# Setting the volume per atom of AuBr (P4_2/ncm) by adjustment of strain along [100] under uniaxial stress

The objective is a volume per atom of 27.317 Å³ for AuBr (P4_2/ncm), to within 0.009 Å³, by adjusting the strain along [100] under uniaxial stress. Each run is a PBE+D3(BJ) calculation in VASP 6.6.1. Only the following settings can be evaluated: -2, -1, 0, +1 and +2 %.

A first calculation at 0 % yields 27.291 Å³. With the result too low, the next setting is chosen on the side indicated by physics: stretching a crystal usually gives it more volume. The run at +2 % returns 27.375 Å³.

Drawing a straight line through the two most recent results gives an estimate of about +0.6 %. At +1 %, the nearest setting available, the value is 27.337 Å³. The target of 27.317 Å³ lies between the results for the neighbouring settings 0 % and +1 %, but neither result is within the tolerance. The closest is +1 %, with 27.337 Å³. A straight line between the two results reaches the target at about +0.6 %.